**Searching crystals that contain oxygen for a target density**

The task is to find which of 13 crystals that contain oxygen has a density of 5.6 g/cm³, within 0.2 g/cm³. We calculate the density for one candidate at a time with PBE in VASP.

We already know the mean atomic mass of all candidates. Here it is:

```
candidate             mean atomic mass (u)
CuAgO (half-Heusler)                 62.47
CrBiPO (P4/nmm)                      76.99
Hf3TiO8 (P4/mmm)                     59.28
LaRuBi2O6 (R3)                       75.39
HfTiSn2O8 (P3m1)                     49.31
Mg2HgO3 (Immm)                       49.53
Ca3TaBiO7 (I4mm)                     51.85
CsTe2O6 (Fd-3m)                      53.79
CrFeO3 (R32)                         31.17
In2SiO5 (Pnma)                       42.21
Ba2NbSbO6 (P4/mmm)                   58.53
CaCrO2 (P4/mmm)                      31.02
LaLuSO2 (P3m1)                       75.59
```

We can use a trend from earlier results here. For crystals that contain oxygen, those with a higher mean atomic mass mostly also have a higher density.

1. First we calculate Ca3TaBiO7 and get 4.9 g/cm³.
2. We are below the target. The next crystal, Ba2NbSbO6, has a higher mean atomic mass (58.53 u) and gives 6.3 g/cm³.
3. From a straight line through the last two results, the target should sit at a mean atomic mass of about 55.19 u. CsTe2O6, with 53.79 u, is the nearest remaining candidate and gives 5.5 g/cm³.

Its value is close enough to 5.6 g/cm³, which makes it the crystal we wanted. The search took three runs.